## Which share of S replaced by Se gives NbS (WC type) the wanted maximum zone-centre vibration frequency

At which share of S replaced by Se does the maximum zone-centre vibration frequency of NbS (WC type) reach 340 cm⁻¹, within 4 cm⁻¹? We answer this with PET-OMAD-S calculations in UPET 0.3.1. The choice of settings is limited to 0, 25, 50, 75 and 100 %.

We start at 50 % and obtain 347 cm⁻¹. Too high, but a single point does not tell the direction. The second run, at 25 %, gives 354 cm⁻¹. From the last two runs, a linear estimate gives roughly 75 %. The nearest setting is 75 %, with a result of 338 cm⁻¹. This meets the target of 340 cm⁻¹ within the tolerance, and the search stops.